The task is to find the strain along [110] under uniaxial stress that brings the density of Ba2ZrTiO6 (P4/mmm) to 6.022 g/cm³, within 0.006 g/cm³. Each run is a PBE calculation in VASP. Only the settings -2, -1, 0, +1 and +2 % are open to us.

We begin at 0 %. The result is 5.960 g/cm³. At this point the value is too low. A known fact helps here: stretching a crystal usually lowers its density. It points the search toward −2 %. The value for −2 % is 6.022 g/cm³. The result is close enough to 6.022 g/cm³. The search is complete after two runs.